The aim was to find, among 9 crystals of three elements, a crystal whose band gap equals 1.42 eV to within 0.06 eV. Each candidate was calculated in turn using AM05 in SIESTA 5.4.2. Below, the candidates are listed together with their previously known mean atomic mass.

| candidate | structure | mean atomic mass (u) |
|---|---|---|
| PdBiSb | P-1 | 145.7 |
| TiSnO4 | Cmmm | 38.4 |
| BaTiO3 | cubic perovskite | 46.6 |
| BaYO3 | Imma | 54.8 |
| YAlN2 | P4/mmm | 36.0 |
| MgCd2Te3 | P6_3mc | 105.3 |
| TiTa3N2 | P3m1 | 103.1 |
| Ga5Sb4As | I-4m2 | 91.1 |
| Mg3Zn5O8 | Pm | 33.0 |

In previous work on crystals of three elements, crystals with a higher mean atomic mass were found for the most part to have a smaller band gap. This observation informed the order in which candidates were examined.

1. We began with MgCd2Te3, for which the band gap was calculated to be 1.19 eV.
2. Since the value was too low, Ga5Sb4As was calculated next, its mean atomic mass of 91.1 u being lower. The result was 0.00 eV.
3. The calculation for Ga5Sb4As moved the result in the wrong direction, showing that other factors besides the mean atomic mass play a part. The search went on. To raise the value, a candidate with a lower mean atomic mass was selected. Mg3Zn5O8, with 33.0 u, gave 1.43 eV.

This crystal thus satisfies the target of 1.42 eV and concludes the search.